# Finding the biaxial strain in the (0001) plane that gives ZrHfTiN3 (P3m1) a prescribed strain normal to the plane

The strain normal to the plane of ZrHfTiN3 (P3m1) is to be brought to -0.97 %, with a tolerance of 0.20 %, by varying the biaxial strain in the (0001) plane. All values are obtained from PBEsol calculations in VASP 6.6.1. Calculations can be carried out at the following settings only: -2.4, -1.2, +1.2 and +2.4 %.

At -2.4 %, the calculation yields 2.07 %. The next setting is fixed by the observation that a crystal that is stretched in a plane usually gets thinner across it. As the present value is too high, the run is made at -1.2 %. It gives 1.05 %. The linear estimate from the last two runs is about +1.2 %. Since +1.2 % is the nearest available setting, it is chosen, and it gives -0.98 %. The value of -0.98 % at +1.2 % is close enough to -0.97 %, so no further runs are required.